ThAu2 (P6/mmm): finding the pressure that gives the wanted density

The task is to find the pressure that brings the density of ThAu2 (P6/mmm) to 15.42 g/cm³, within 0.04 g/cm³. Calculations with r2SCAN in VASP answer it. At present the workflow accepts just the settings 0, 1.5, 3, 4.5 and 6 GPa.

The first result is 15.24 g/cm³, at 0 GPa.
The current value is too low, and pressure raises the density. The next run therefore uses 1.5 GPa and returns 15.44 g/cm³.
With 15.44 g/cm³ at 1.5 GPa, we reach the target after two runs.
If we interpolate between the runs, exactly 15.42 g/cm³ falls at about 1.35 GPa.